Tuning the transverse speed of sound of VZn3 (Cu3Au type) through the pressure

The question here is at which pressure the transverse speed of sound of VZn3 (Cu3Au type) comes to 3.136 km/s, to within 0.008 km/s. Calculations with PET-OMAD-S in UPET are used to find it. We are restricted here to a fixed set of settings, namely 0, 2, 4 and 8 GPa.

The first run, at 0 GPa, gives 2.978 km/s. Since the first run sat at an extreme setting and gave too low a value, only one direction is left to search. The next run used 2 GPa. It gave 2.998 km/s.

The direction was right, but the target is not yet reached. Going on to 4 GPa, we obtain 3.025 km/s. We moved in the right direction but did not go far enough. The next run is at 8 GPa, further on, and gives 3.137 km/s. With this, the target of 3.136 km/s is met within the tolerance, and we stop.